The share of Gd replaced by Y giving a density of 6.56 g/cm³ ± 0.10 g/cm³ for Gd3SbC (Pm-3m) is sought. Runs are made with MACE-MPA-0 in MACE 0.3.16. No settings other than 0, 33.3, 66.7 and 100 % can be run.

The first run is made at 100 %. Result: 5.70 g/cm³. Since the first run, at the outermost setting, came out too low, the search is confined to the settings on one side of it. The next run, at 33.3 %, gave 7.43 g/cm³. The linear estimate is about 67 %. Nearest setting: 66.7 %. Result: 6.58 g/cm³. This falls within the tolerance, so no further settings were tried.